**Thickness of a hydrogen-capped film with (11-20) faces as a control on the electron affinity of SnC (wurtzite)**

For SnC (wurtzite), we search for the thickness of a hydrogen-capped film with (11-20) faces that yields an electron affinity of 1.81 eV within 0.03 eV, running PBE+D3(BJ) calculations in GPAW. A prior relaxation with PBEsol supplies the crystal structures for these calculations. Runs are available at 5.3, 7.1, 8.9 and 10.7 Å and at no other settings.

At 7.1 Å, the first calculation yields 1.96 eV. We need a second point to find the direction, as the result is too high. At 8.9 Å, the calculation yields 2.23 eV. The direction of the last step is wrong. A run at 5.3 Å, on the opposite side, gives 1.81 eV. That meets the target: at 5.3 Å, the result is 1.81 eV, after three runs in all.